**Searching over biaxial strain in the (11-20) plane for a target density of states near the Fermi level in Zr3O (R-3c)**

The aim here is to find the biaxial strain in the (11-20) plane that gives Zr3O (R-3c) a density of states near the Fermi level of 0.579 states/eV per atom, within 0.005 states/eV per atom. I ran the calculations with vdW-DF2 in VASP 6.6.1. The settings are limited to 0, +1, +2 and +3 %, so any run has to use one of them.

The first run, at 0 %, gave 0.482 states/eV per atom. Starting from the extreme setting gave a result below the target, so there was only one direction left to go. I moved to +2 %, and the result was 0.534 states/eV per atom. Following a straight line through the last two runs leads to about +3.7 %. The nearest available setting, +3 %, gave 0.582 states/eV per atom. Since this lies within the tolerance, no further runs were needed. The search took three runs in total.